The question here concerns MgZn (CsCl type): for what pressure is its Fermi velocity equal to 12.91 ×10⁵ m/s, within 0.01 ×10⁵ m/s? I address it with PBEsol, as implemented in VASP 6.6.1. Calculations are available only at the following settings: 0, 2.5, 5 and 7.5 GPa.

The first run, at 5 GPa, gives 12.74 ×10⁵ m/s. The result falls short of the target. To learn which way to proceed, I ran a second calculation at 2.5 GPa, with the result 12.81 ×10⁵ m/s. The straight line through the previous two results meets the target near −1.1 GPa. I chose 0 GPa as the closest setting and obtained 12.91 ×10⁵ m/s. The result falls within the tolerance, and three runs were enough to reach it.